Search over biaxial strain in the (110) plane for the band gap of GaInTe2 (I4/mcm)

Target: band gap of GaInTe2 (I4/mcm) at 0.15 eV ± 0.01 eV. Variable: biaxial strain in the (110) plane. Method LAK, program VASP. Crystal structures were relaxed with r2SCAN before these calculations. Runs are available only at -1, 0, +1 and +2 %.

Initial setting 0 %, result 0.20 eV. To see which way to go from a value that is too high, run at +1 %. It gives 0.26 eV. From a linear fit to the last two runs, target near -0.8 %. Closest setting -1 % gives 0.15 eV. The result is close enough to 0.15 eV. Search ends.